# Finding the pressure that gives Ti3Al2Mo3C4 (P-3m1) a chosen mean nearest-neighbour distance

Here the task is to find the pressure that brings the mean nearest-neighbour distance of Ti3Al2Mo3C4 (P-3m1) to 2.188 Å, with a tolerance of 0.002 Å. The runs are done with r2SCAN in GPAW. For this question I work with the settings 0, 4, 8 and 12 GPa only, because those are the ones at which a run can be done.

Starting at 0 GPa, I find 2.221 Å.

Since the value is too high and pressure usually brings the atoms closer together, I shift to 8 GPa. The result there is 2.199 Å.

If the value changed linearly, the target would be reached at about 12.0 GPa. The closest available setting is 12 GPa. It gives 2.189 Å.

The result lies within the tolerance of the target, so I am done after three runs.